We want to find the pressure at which the minimum optical phonon frequency of Al2Ru (I4/mmm) reaches 262.8 cm⁻¹, within 3.0 cm⁻¹. To answer this, we run PBE calculations in CP2K 2026.2. Only the following settings can be computed: 0, 5, 10, 15 and 20 GPa.

At 20 GPa, the first calculation yields 299.6 cm⁻¹. Too high at the first, end-of-range setting. That leaves settings on one side only. The next, 10 GPa, gives 278.0 cm⁻¹. By a linear estimate through the last two runs, the target lies near 3.0 GPa. The run at 5 GPa, the nearest available setting, gives 264.0 cm⁻¹. This is within the tolerance, so the search ends here.